At which pressure does the lattice parameter c of MgZnBrN (R3m) come to 18.1642 Å, within 0.0080 Å? Calculations with r2SCAN+D3(BJ) in VASP are used to answer this. No runs can be made at settings other than 0, 0.5, 1 and 1.5 GPa.

A first run at 0 GPa yields 18.2816 Å. The next run uses 0.5 GPa and gives 18.2242 Å. It was chosen because the value so far is too high and pressure usually shortens the lattice parameters. The last two runs define a straight line that meets the target at about 1.02 GPa. Running at the nearest available setting, 1 GPa, gives 18.1698 Å. The result lies close enough to the target of 18.1642 Å, so no further run is needed.